We search 13 films that contain aluminium for one with a surface energy of 1.303 J/m² to within 0.020 J/m², running EAM calculations in LAMMPS 22 Jul 2025 one candidate at a time.

Earlier work has given us the mean nearest-neighbour distance for all candidates, shown in the following table.

```
candidate      crystal structure    film  mean nearest-neighbour distance (Å)
Al4Ni3(001)                 C2/m  13.6 Å                                 2.39
AlMo3(010)                  Immm   4.4 Å                                 2.72
Al3Ni(11-20)                R-3m   7.0 Å                                 2.55
Al2CoNi(001)                P2_1   9.1 Å                                 2.39
ZrAl3(100)                I4/mmm   6.0 Å                                 2.89
ZrAlCu2(110)             Heusler   8.7 Å                                 2.67
Al4Cu3(100)                 C2/m   8.8 Å                                 2.55
Al4Ag(100)                  C2/m   8.2 Å                                 2.74
AlFeCo2(110)              P4/mmm   4.0 Å                                 2.46
Al3Pt2(0001)               P-3m1   5.2 Å                                 2.60
Al2Cu(100)                I4/mcm  12.2 Å                                 2.51
Al5NiAg2(110)               Pmm2   4.7 Å                                 2.70
AlAu4(10-11)                R-3m  10.3 Å                                 2.77
```

For films that contain aluminium, earlier results suggest a simple guide: a larger mean nearest-neighbour distance usually comes with a lower surface energy.

First up is Al4Cu3(100). Its surface energy is 1.217 J/m². Too low. We move to Al2Cu(100), whose mean nearest-neighbour distance is smaller at 2.51 Å, and get 1.306 J/m². That matches the target of 1.303 J/m², so this is the crystal we were looking for, found after two runs.